Calculations with UPET 0.3.1 at the PET-OMat-S level are used to find the strain along [010] under uniaxial stress at which GaInO3 (Cm) has a volume per atom of 12.675 Å³ ± 0.009 Å³. Calculations are available only at -1.5, -0.75, 0, +0.75 and +1.5 %.

A first calculation at 0 % gives 12.716 Å³. -1.5 % is chosen next. The value so far is too high, and stretching a crystal usually gives it more volume. The run with -1.5 % gives 12.623 Å³.

From the last two points, a straight line predicts the target at about -0.66 %. Running at -0.75 %, the nearest available value, gives 12.672 Å³. That lies within the tolerance, so no further runs are made.

For reference, the complete list of runs follows, ordered by time of execution.

```
strain (%)  volume per atom (Å³)
0                         12.716
-1.5                      12.623
-0.75                     12.672
```